# Which strain along [001] under uniaxial stress gives Hf2Si2SeS (P4mm) the right maximum zone-centre phonon frequency without LO shift

We want to find the strain along [001] under uniaxial stress at which Hf2Si2SeS (P4mm) has a maximum zone-centre phonon frequency without LO shift of 349.55 cm⁻¹, give or take 0.50 cm⁻¹. To get there, we run PBE in Quantum ESPRESSO 7.5. Keep in mind that the choices are 0, +0.5, +1 and +1.5 %. We can't do a run at any other setting.

First try: +0.5 %, which gives 343.47 cm⁻¹. The value is below the target, but one run doesn't tell us which way to move. At +1.5 % we get 349.44 cm⁻¹. That lands inside the tolerance around the target of 349.55 cm⁻¹, so we stop.